Among 13 crystals that contain phosphorus, one with a band gap within 0.07 eV of 0.64 eV is sought. Calculations with r2SCAN in VASP are run for one candidate at a time.

The table below lists the mean nearest-neighbour distance of each candidate, taken from earlier calculations.

\begin{tabular}{lr}
\hline
candidate & mean nearest-neighbour distance (Å) \\
\hline
SrAg2BiP (I4mm) & 2.8156 \\
SiGe5P8 (Pm) & 2.2966 \\
AlIn7AsP7 (Pm) & 2.5095 \\
Ga2BAsP2 (I-4m2) & 2.2278 \\
MgCuPI (P4/mmm) & 2.7279 \\
AlIn6As6P (Cm) & 2.5745 \\
GaIn2AsP2 (I-4m2) & 2.4923 \\
Ga6AsP5 (C222) & 2.3670 \\
TaNb3As2P2 (Cm) & 2.5571 \\
LiPTeO6 (Imma) & 1.7891 \\
FePI (Pmn2\_1) & 2.3750 \\
Ca2Cu6P5 (I4/mmm) & 2.4321 \\
Al2InAsP2 (P3m1) & 2.4204 \\
\hline
\end{tabular}

Among crystals that contain phosphorus, a larger mean nearest-neighbour distance has mostly gone with a smaller band gap in earlier results, and the search uses this as a guide.

First in line is LiPTeO6, with a band gap of 2.58 eV. With the result too high, FePI follows, having a larger mean nearest-neighbour distance of 2.3750 Å. It gives 0.63 eV. That makes it the crystal sought, and the search stops after two runs.